Which biaxial strain in the (001) plane brings the volume per atom of TiO2 (Pbcn) to 10.064 Å³? We accept results within 0.009 Å³. Each run is done with UPET at the PET-OMAD-S level. Runs can be done at -1.5, -1, -0.5 and 0 % and nowhere else. Any answer has to come from one of these settings.

Run 1 is at 0 % and gives 10.127 Å³. The search stands at a value that is too high. It is known that stretching a crystal usually gives it more volume. Following that, the next setting is -1 %. It gives 10.008 Å³.

A straight line through the last two runs reaches the target at about -0.53 %. The nearest available setting is -0.5 %, which gives 10.068 Å³. That is close enough to 10.064 Å³. We stop after three runs.

All runs from this page are collected here. They appear in the order they were made.

```
strain (%)  volume per atom (Å³)
0                         10.127
-1                        10.008
-0.5                      10.068
```